The aim is to find the biaxial strain in the (0001) plane at which Hf3Se5S (R3) has a density of 7.10 g/cm³ (tolerance 0.01 g/cm³). Calculations were run with optB88-vdW in CP2K 2026.2. The available settings are limited to -1, -0.5, 0, +0.5 and +1 %.

At 0 %, the starting point, the result is 7.04 g/cm³.

The value so far is too low. Since stretching a crystal usually lowers its density, the next run used -1 %, which gave 7.15 g/cm³.

A straight line through the last two runs reaches the target at about -0.55 %. The nearest available setting is -0.5 %, which gives 7.09 g/cm³.

The setting -0.5 % gives 7.09 g/cm³, which is close enough to 7.10 g/cm³. This concludes the search, after three runs.